This work finds, by PBEsol calculations with VASP 6.6.1, the strain along [001] under uniaxial stress for which the band gap of SiGeSn2O8 (Cmmm) equals 1.501 eV to within 0.010 eV. We considered exclusively the values -2.4, -1.2, 0, +1.2 and +2.4 %.

We start at 0 % and obtain 1.397 eV. This is too low, and one run does not indicate the direction, so a second run at -1.2 % follows. It gives 1.467 eV.

Still short of the target after a step in the right direction, the search continues at -2.4 %, yielding 1.540 eV. Although the target of 1.501 eV falls between the results for -2.4 % and -1.2 %, neither neighbouring setting is within the tolerance. The nearest result, 1.467 eV, comes from -1.2 %. Interpolating linearly gives an estimate of about -1.8 %.